Locating the thickness of a film with (001) faces that gives Ir (fcc) a chosen surface energy

Target: a surface energy of 1.742 J/m² for Ir (fcc), within 0.050 J/m². The setting varied is thickness of a film with (001) faces, and each run uses SevenNet-l3i5 in SevenNet. Runs can be performed only at 3.8, 9.6, 15.3 and 21.1 Å.

The search starts at 21.1 Å, which gives 2.712 J/m². The first run used a setting at one end of the available range, and its value was too high. Only settings on one side therefore remain, and the next is 9.6 Å, which gives 2.679 J/m². The last step helped but did not reach the target. The next run, at 3.8 Å, gives 1.715 J/m². This is within the tolerance, so the search ends.